For Al2SbAs (P-4m2), the task is to tune the biaxial strain in the (001) plane until the volume per atom is 27.12 Å³ to within 0.06 Å³. The calculations were done with PBE in SIESTA. Runs are limited to -2, -1, 0, +1 and +2 %, and no other settings are available.

The first setting tried is -1 %, which gives 26.85 Å³. The value so far is too low. Since stretching a crystal usually gives it more volume, the next setting to try is +1 %, which gave 27.43 Å³. A straight-line fit to the last two runs points to about -0.1 %. The nearest setting is 0 %, with a result of 27.14 Å³. Good enough, as it's inside the tolerance, and the search ends there.